Here I looked for the pressure that gives LiCuCl2 (R-3m) an effective hole mass of 1.46 mₑ, allowing a deviation of 0.04 mₑ. All runs used PBE in CP2K. One thing to be aware of is that the setting cannot be varied freely. Runs are possible at 0, 3, 6, 9 and 12 GPa and at no other values.

A first run at 0 GPa gives 2.12 mₑ. Starting at an extreme setting has a useful consequence here: the value was too high, so every remaining candidate lies on the same side. The next run used 3 GPa and returned 1.82 mₑ. Drawing a straight line through the last two results puts the target at roughly 6.6 GPa. The closest setting I could use is 6 GPa, and it gives 1.61 mₑ. A straight line through the last two runs reaches the target at about 8.1 GPa. The nearest setting available is 9 GPa, which gives 1.46 mₑ. That is within the tolerance, so the search stops here.